Which biaxial strain in the (001) plane gives Ti4C3N (Pm-3m) the wanted density

The aim is to find the biaxial strain in the (001) plane at which Ti4C3N (Pm-3m) has a density of 5.24 g/cm³, to within 0.01 g/cm³. Calculations use GFN1-xTB in tblite. Calculations can be done at -1.6, -0.8, 0, +0.8 and +1.6 % only, which sets the resolution of the answer.

At +0.8 %, the first result is 5.14 g/cm³.

Setting -0.8 % is tried next and gives 5.24 g/cm³. The choice follows from the last result being too low, since stretching a crystal usually lowers its density. The result is close enough to 5.24 g/cm³, and no further runs are needed.